Biaxial strain in the (0001) plane and the in-plane stress of ZnAl3GaCdO8 (R3m)

This search determines the biaxial strain in the (0001) plane that brings the in-plane stress of ZnAl3GaCdO8 (R3m) to −2.2 GPa (tolerance 0.5 GPa). Each run is a MACE-MPA-0 calculation in MACE. Runs are available only at -1.5, -0.75, +0.75 and +1.5 %.

A first calculation at +0.75 % yields 2.5 GPa.

The current value is too high, and more stretching needs more tensile stress. This points to −1.5 % as the next setting. It gives −5.2 GPa.

The last two results, joined by a straight line, point to about −0.62 %. We run the nearest available setting, −0.75 %, and obtain −2.5 GPa.

The search is complete after three runs, since this value is within the tolerance.